Setting the band gap of Ta2O5 (Pmm2): a search over strain along [010] under uniaxial stress

Calculations with PBE in VASP determine the strain along [010] under uniaxial stress at which Ta2O5 (Pmm2) has a band gap of 1.965 eV, to within 0.006 eV. Runs are available only at -1.6, -0.8, 0, +0.8 and +1.6 %.

The search begins at 0 %, with a result of 1.996 eV. Since the value is too high and a single run gives no direction, the next run is at -0.8 %. Result: 2.026 eV. From a straight line through the two latest results, the target is expected near +0.83 %. At +0.8 %, the nearest setting available, the result is 1.968 eV. This is within tolerance. The search ends.